### Tuning the effective electron mass of Hf3SiO8 (Immm) through the biaxial strain in the (100) plane

This search targets an effective electron mass of 0.793 mₑ (within 0.005 mₑ) for Hf3SiO8 (Immm) by varying the biaxial strain in the (100) plane. All runs use PBEsol in VASP 6.6.1. The settings available to me were -2.25, -1.5, -0.75 and 0 %, and I have no results in between.

My first run, at -2.25 %, gives 0.900 mₑ. My first result, obtained at one limit of the settings, exceeded the target. With only one direction left to explore, I ran -1.5 % next and obtained 0.863 mₑ. The last two runs, joined by a straight line, put the target at roughly -0.08 %. At 0 %, the nearest available setting, I find 0.790 mₑ. This matches the target of 0.793 mₑ within the tolerance, so I stopped the search after three runs.